In this example we have 8 crystals of three elements and want to find one whose elastic constant C13 is 59.7 GPa, within 4.0 GPa. The elastic constant C13 is calculated for one candidate at a time, using PET-OMat-S in UPET. For each candidate we also know the volume per atom from previous calculations. These values are collected in the following table.

| candidate | volume per atom (Å³) |
|---|---|
| VTlO3 (R-3) | 25.0 |
| Al2CoCu2 (R3m) | 13.0 |
| Ga4SbP3 (P6_3mc) | 22.9 |
| Co3Ag3Sn2 (R-3m) | 16.1 |
| VFe2N3 (P-3m1) | 8.4 |
| TaCrN2 (P3m1) | 12.0 |
| TiVO4 (I-4m2) | 11.6 |
| ZrNiGe (P6_3mc) | 16.1 |

A helpful pattern comes from earlier results for crystals of three elements: when the volume per atom is larger, the elastic constant C13 is mostly lower. We use this to decide where to look. To get started, we calculate TaCrN2 and obtain 149.8 GPa. Since the result is too high, the next candidate should have a larger volume per atom. Ga4SbP3, at 22.9 Å³, gives 24.5 GPa. To bring the value up toward the target, we pick a crystal with a smaller volume per atom, namely Co3Ag3Sn2 with 16.1 Å³. It yields 57.9 GPa. That is close enough to 59.7 GPa, which makes this crystal the one we wanted. We needed three runs to find it.